The search covers 12 crystals of space group R3m. The target is a minimum direct gap of 0.641 eV with a tolerance of 0.070 eV, and each candidate is calculated singly with PBE+D3(BJ) in VASP 6.6.1. For each candidate, earlier calculations provide the formation energy. They are summarised below.

<table>
<tr><th>candidate</th><th>formation energy (eV/atom)</th></tr>
<tr><td>La4Te3S3</td><td>-1.751</td></tr>
<tr><td>K4PbCS</td><td>0.008</td></tr>
<tr><td>LiInH2F2</td><td>-1.218</td></tr>
<tr><td>CaMgPCl</td><td>-1.454</td></tr>
<tr><td>HgPbSe2</td><td>-0.151</td></tr>
<tr><td>InBi3Te3Se3</td><td>-0.312</td></tr>
<tr><td>VBiC2</td><td>0.920</td></tr>
<tr><td>Mg2PCl</td><td>-0.852</td></tr>
<tr><td>AlSbTeSe2</td><td>-0.372</td></tr>
<tr><td>LaAlO3</td><td>-2.461</td></tr>
<tr><td>W2SeS3</td><td>-0.842</td></tr>
<tr><td>As2Te2Se</td><td>-0.040</td></tr>
</table>

Among crystals of space group R3m, a higher formation energy mostly goes with a smaller value of the minimum direct gap, according to earlier results. The search uses this relation.

The first candidate is W2SeS3. Its minimum direct gap comes out as 1.457 eV. The result is above the target. Moving to a higher formation energy leads to K4PbCS, whose formation energy is 0.008 eV/atom. The calculation gives 1.005 eV. Drawing a straight line through the two latest results gives a formation energy of roughly 0.693 eV/atom. Among those left, VBiC2 lies nearest, at 0.920 eV/atom. It yields 0.674 eV. This crystal is therefore the one sought, and the search ends.